Which share of Nb replaced by Zr puts the lattice parameter a of Nb3Al (Pm-3n) at 5.226 Å, within 0.003 Å? Calculations with CHGNet 0.3.0 in the chgnet package settle it. Runs are only available at 0, 4.17, 8.33 and 16.67 %.

The first run, at 0 %, gives 5.210 Å. Since the starting run used an extreme setting and fell short, everything left lies on one side of it. 8.33 % is next and gives 5.237 Å. The last two runs, joined by a straight line, put the target near 4.9 %. The closest available, 4.17 %, gives 5.224 Å. That is within the tolerance, so the search stops here.